Setting the density of NiAg (R-3m): a search over biaxial strain in the (11-20) plane

The question is which biaxial strain in the (11-20) plane brings the density of NiAg (R-3m) to 9.44 g/cm³, within 0.02 g/cm³. Calculations with PBE in GPAW answer it. Runs are available only at 0, +1, +2 and +3 %.

At 0 % the result is 9.67 g/cm³. The result so far is too high, and stretching a crystal usually lowers its density. This points to +2 %, which gives 9.43 g/cm³. The target was 9.44 g/cm³. This result is within tolerance, and the search stops here.